Screening of crystals of space group P-6m2 for a target maximum zone-centre phonon frequency without LO shift

We searched 12 crystals of space group P-6m2 for a crystal whose maximum zone-centre phonon frequency without LO shift equals 204.7 cm⁻¹ to within 9.0 cm⁻¹, calculating one candidate at a time with r2SCAN+rVV10 in the unnamed plane-wave code.

Values of the volume per atom from earlier calculations are given for all candidates in the table that follows.

| candidate | volume per atom (Å³) |
|---|---|
| GaInSeS | 25.4 |
| WMoTe4 | 25.7 |
| CrMoS4 | 17.2 |
| NbReS4 | 18.6 |
| NbW3Se8 | 21.0 |
| WMoO4 | 11.3 |
| MoSe2 | 21.3 |
| NbWS4 | 18.8 |
| ZrMoS4 | 20.2 |
| TiNbS4 | 19.6 |
| NbMoTe4 | 26.4 |
| InTe | 35.8 |

The choice was guided by earlier results for crystals of space group P-6m2, in which a larger volume per atom mostly went with a lower maximum zone-centre phonon frequency without LO shift. Starting with NbWS4, we obtained 420.7 cm⁻¹. The result was too high, so a crystal with a larger volume per atom was chosen next: NbMoTe4, with a volume per atom of 26.4 Å³. It gave 278.9 cm⁻¹. As the last result was too high, the search moved to a larger volume per atom and took InTe (35.8 Å³), giving 206.2 cm⁻¹. This crystal met the requirement, and the search ended after three runs.